Using PBEsol in VASP, I searched for the pressure at which Mn3Co2Ni7 (Pmmm) has a maximum atomic spin moment of 2.62 μB, to within 0.01 μB. The available runs cover 0, 4, 8 and 12 GPa and nothing in between.

Starting at 8 GPa, I obtain 2.68 μB. The result lies above the target. I do not yet know which way to go, so I try 4 GPa, which gives 2.74 μB. By a linear estimate from the last two runs, the target lies near 12.0 GPa. I run the closest available setting, 12 GPa, and get 2.62 μB. That is within the tolerance, so I ended the search here after three runs.

All runs described above are listed below in the order I made them.

```
pressure (GPa)  max. spin moment of an atom (μB)
8                                           2.68
4                                           2.74
12                                          2.62
```